# Finding the right biaxial strain in the (001) plane for a chosen in-plane stress in RbW2O6 (Fm-3m)

We want the biaxial strain in the (001) plane at which RbW2O6 (Fm-3m) has an in-plane stress of −8.0 GPa, to within 1.0 GPa, and we find it with SevenNet-l3i5 calculations in SevenNet 0.13.0. The choice is limited to the settings that can actually be calculated, namely -3, -1.5, +1.5 and +3 %.

The first run, at −3 %, gives −18.3 GPa.

With the current value too low, we can use a simple physical fact. More stretching needs more tensile stress. Following this, the search moves to −1.5 % and obtains −8.2 GPa.

With this result inside the tolerance, the search is complete after two runs.